The aim is to find the biaxial strain in the (001) plane at which the in-plane stress of Sc6GaN7 (Immm) reaches 4.31 GPa, within 0.40 GPa. This is determined by calculations with SevenNet-l3i5 in SevenNet 0.13.0. Results may be obtained at -1, -0.5, +0.5 and +1 %, but not at intermediate or other settings.

At −1 %, the first run yields −4.35 GPa. At this stage the result was too low. It is known that more stretching needs more tensile stress. Accordingly, the search moved to −0.5 %, where the calculated value was −2.14 GPa. A straight line through the last two runs reaches the target at about +0.96 %. The nearest available setting, +1 %, gives 4.08 GPa. This satisfies the tolerance. In total the search comprised three runs.